Goal: among 10 crystals of space group P2_1/c, one with a Debye temperature of 558.01 K, within 10.00 K. The Debye temperature is calculated per candidate with PET-OMAD-S in UPET 0.3.1.

For guidance we use the mean atomic mass, which is known for all candidates:

| candidate | mean atomic mass (u) |
|---|---|
| PdSeS | 72 |
| Pd2SiGe | 78 |
| MgBeTe4 | 91 |
| FeAsS | 54 |
| LiScTe4 | 94 |
| OsP4 | 63 |
| MgBeS4 | 27 |
| TiMoN | 53 |
| PdPtAs4 | 100 |
| RuAsS | 69 |

Earlier results for crystals of space group P2_1/c show that those with a higher mean atomic mass mostly have a lower Debye temperature. This guides the choice of the next candidate.

The search begins with MgBeTe4, which gives 255.01 K.

The value is too low. TiMoN, with a lower mean atomic mass of 53 u, comes next and gives 512.77 K.

The result falls short of the target. We pick a crystal with a lower mean atomic mass, MgBeS4 at 27 u, and obtain 551.21 K.

The result matches the target of 558.01 K, so this is the crystal sought. The search ends after three runs.